**GaGe2SbTe5 (P3m1): finding the right biaxial strain in the (0001) plane for a target mean nearest-neighbour distance**

This search looks for the biaxial strain in the (0001) plane that brings the mean nearest-neighbour distance of GaGe2SbTe5 (P3m1) to 2.9239 Å (tolerance 0.0020 Å). Calculations use rev-vdW-DF2 in VASP 6.6.1. The available settings are limited to -0.75, 0, +0.75 and +1.5 %, and the answer must be sought among these.

Starting point 0 %, result 2.9282 Å.

-0.75 % is the next setting to try, since the current value is too high and stretching a crystal usually moves its atoms apart. It comes out at 2.9200 Å. No setting hits the target. -0.75 % and 0 % are neighbours and their results bracket 2.9239 Å, yet both miss the tolerance. Best of the two is -0.75 % with 2.9200 Å. Interpolating linearly, the target would be reached at about -0.39 %.